Using PBE in FLEUR MaX-R8.1, we searched for the biaxial strain in the (0001) plane at which the effective hole mass of GaN (wurtzite) equalled 0.371 mₑ within 0.002 mₑ. The available settings were -2, -1, 0, +1 and +2 %, and no calculations were made between or beyond them.

The search started with a run at 0 %, which gave 0.378 mₑ. As the first value was too high and its trend unknown, a second run was made at −1 %, which gave 0.424 mₑ. That step moved away from the target, so we turned to +2 %, on the other side, and obtained 0.338 mₑ. A straight line through the last two runs reached the target at about +0.8 %. The nearest available setting was +1 %, which gave 0.372 mₑ. The result was close enough to 0.371 mₑ, within the tolerance, and the search stopped here.